The elastic constant C11 of 14 crystals of two elements is computed candidate by candidate at the revPBE level in the unnamed plane-wave code until a value of 547.7 GPa within 20.0 GPa is obtained.

For each candidate, the volume per atom obtained in earlier calculations is summarised in the table below.

| candidate | structure | volume per atom (Å³) |
|---|---|---|
| InN | rock salt | 13.253 |
| ScIr3 | Cu3Au type | 15.502 |
| TiN | rock salt | 9.709 |
| FeIr3 | Cu3Au type | 14.166 |
| TaIr3 | Cu3Au type | 15.229 |
| ZrIr3 | Cu3Au type | 15.877 |
| NbN | rock salt | 10.912 |
| ZrN | rock salt | 12.262 |
| HfIr3 | Cu3Au type | 15.781 |
| AlAs | wurtzite | 23.887 |
| CoSi2 | fluorite | 12.989 |
| TaN | rock salt | 10.882 |
| NiSi2 | fluorite | 13.626 |
| AlP | wurtzite | 21.191 |

In previous results for crystals of two elements, the volume per atom and the elastic constant C11 tend to move in opposite directions, so a larger volume per atom is taken to indicate a lower elastic constant C11 when candidates are selected. Calculation of the first candidate, CoSi2, gives 229.8 GPa. The result lies below the target, and the next candidate is therefore TiN, whose volume per atom is smaller at 9.709 Å³. A value of 555.0 GPa is obtained. With this value, the target of 547.7 GPa is reached, and this crystal was taken as the answer after two runs.